The aim is the strain along [0001] under uniaxial stress at which BP (wurtzite) has a mean nearest-neighbour distance of 1.963 Å, to within 0.002 Å. Calculations use MACE-MPA-0 in MACE. The choice is limited to -3.6, -2.4, -1.2 and 0 %, since calculations are possible at these settings and at no others.

A first run at 0 % yields 1.970 Å.

It is known that stretching a crystal usually moves its atoms apart. Because the current value is too high, the next run used -1.2 % and obtained 1.958 Å.

No setting reaches the target. The neighbouring settings -1.2 % and 0 % bracket 1.963 Å, but neither result is within the tolerance. The closer one is -1.2 %, at 1.958 Å, and a straight line between the two results would reach the target at about -0.7 %.